The task is to find the biaxial strain in the (10-10) plane at which Al3AsP2 (P3m1) has a mean nearest-neighbour distance of 2.4018 Å, give or take 0.0010 Å. We use PBEsol in VASP 6.6.1 and try one setting after another. Only 0, +0.75, +1.5 and +2.25 % are available as settings for the runs, and any answer must be chosen from among them.

We begin with a first run at 0 %, which gives 2.3822 Å.
Since the result so far is too low and since stretching a crystal usually moves its atoms apart, the sensible next step is +1.5 %. Running it gives 2.3979 Å.
We moved the right way, but the target has not been reached yet. The next run, further on at +2.25 %, gives 2.4017 Å.
This is close enough to 2.4018 Å to count as a match, so no further runs are needed. In total we made three runs.